This section follows a search for the biaxial strain in the (001) plane at which the density of MgCd2HgSe4 (I-42m) equals 5.56 g/cm³ within 0.01 g/cm³, using PET-MAD-S 1.6 in UPET 0.3.1. We cannot choose the setting freely, because runs are possible only at -2.4, -1.2, 0, +1.2 and +2.4 %.

We start at 0 % and obtain 5.60 g/cm³. Our current result is too high. We know from physics that stretching a crystal usually lowers its density. This points to +1.2 % as the next setting, and the calculation gives 5.56 g/cm³. Since this lies within the tolerance, no further runs are needed. In total the search took two runs.